### Volume per atom of HfNb2N3 (I4/mmm) as a function of biaxial strain in the (110) plane

The aim is to find the biaxial strain in the (110) plane at which HfNb2N3 (I4/mmm) has a volume per atom of 11.045 Å³, within 0.010 Å³. The volume per atom is calculated with PBEsol in the unnamed plane-wave code. The available settings are limited to 0, +0.5, +1 and +1.5 %.

The search begins at 0 %, with a result of 10.871 Å³. It is known that stretching a crystal usually gives it more volume. With the value so far too low, the search moves to +1 %, which yields 11.047 Å³. This meets the target of 11.045 Å³ within the tolerance, and no further runs are needed. An exact value of 11.045 Å³ corresponds, by interpolation between the runs, to about +0.989 %.